The target is a minimum direct gap of 7.419 eV for AlPO4 (P3_121), with a tolerance of 0.008 eV. The setting varied is biaxial strain in the (0001) plane, and each point is calculated with HSE06@PBE in GPAW 26.7.0. All structures were taken from an earlier relaxation with PBE. The accessible settings are limited to -2, -1, 0, +1 and +2 %.

A first calculation at 0 % returns 7.462 eV.
The value is too high, but a single point gives no direction. At +1 % the result is 7.423 eV.
This meets the target within the tolerance, which ends the search.